This exercise finds the biaxial strain in the (001) plane giving In6As4PN (Pmm2) an in-plane stress of 1.33 GPa, within 0.10 GPa. All runs are GFN1-xTB calculations in tblite 0.8.0. The choice of settings is limited to -2.4, -1.2, +1.2 and +2.4 %.

We start at −1.2 % and obtain −0.70 GPa. It is known that more stretching needs more tensile stress. The value so far is too low, so the next run uses +1.2 %, with a result of 0.67 GPa. A straight line through the last two points hits the target at about +2.4 %. At +2.4 %, the closest available, we obtain 1.31 GPa. The deviation from the target of 1.33 GPa is within the tolerance, so no further runs are needed.